At which pressure does the volume per atom of AlGa2InSb4 (Cm) reach 27.9 Å³, within 0.1 Å³? We answer this with calculations using PBEsol in GPAW. For this question, the set of allowed settings is fixed: 0, 1.5, 3, 4.5 and 6 GPa.

The first run, at 1.5 GPa, gives 29.2 Å³. The next run uses 4.5 GPa and gives 27.9 Å³. This choice follows from two facts: the value so far is too high, and pressure lowers the volume per atom. This lies within the tolerance around the target, and the search is complete after two runs.